**Search among crystals that contain gallium for a target minimum direct gap**

The aim of this search is a minimum direct gap of 1.376 eV within 0.100 eV among 12 crystals that contain gallium. The minimum direct gap of each candidate was calculated individually with PBE in Quantum ESPRESSO 7.5.

The volume per atom of each candidate is known from earlier calculations and is listed below.

```
candidate    structure  volume per atom (Å³)
Sc3GaO6             R3                 11.43
LuYGa2O6        P4/mmm                 11.10
GaAl3N4             Pm                 10.94
Al2Ga4As3P3       P3m1                 22.23
NaGaO2        P6_3/mmc                 12.79
AlGa3As2P2        Amm2                 22.21
Ga5In2P7           R3m                 22.37
YGa2N3            P3m1                 13.91
Ga4AsP3           Amm2                 21.59
AlGa3InAs5        Imm2                 24.81
YMgGaO4           I4mm                 11.73
LaGa2BiO6       P4/mmm                 11.94
```

Earlier results for crystals that contain gallium show that those with a larger volume per atom mostly have a smaller minimum direct gap. I used this to guide the choice of the next candidate.

Starting with LuYGa2O6, I obtain 3.085 eV. The value is above the target. Moving to a larger volume per atom, I calculated Ga4AsP3, whose volume per atom is 21.59 Å³, and found 1.094 eV. Because this is too low, I picked YGa2N3 next, with a smaller volume per atom (13.91 Å³). The calculation yields 1.334 eV. With this result, the crystal meets the target value 1.376 eV, and no further candidates were needed.